Calculations with PBE+D3(BJ) in VASP were used to find the strain along [0001] under uniaxial stress giving Se (P3_221) a mean nearest-neighbour distance of 2.4398 Å, within 0.0009 Å. Runs were possible only at the following settings: -2, -1, 0, +1 and +2 %.

The search began at 0 %, which gave 2.4444 Å.

The next setting, -2 %, was chosen on the side indicated by the fact that stretching a crystal usually moves its atoms apart, as the value so far was too high. It gave 2.4354 Å.

A straight line through the last two runs reached the target at about -1.0 %. The nearest setting available, -1 %, gave 2.4398 Å.

This was within the tolerance, and the search ended after three runs.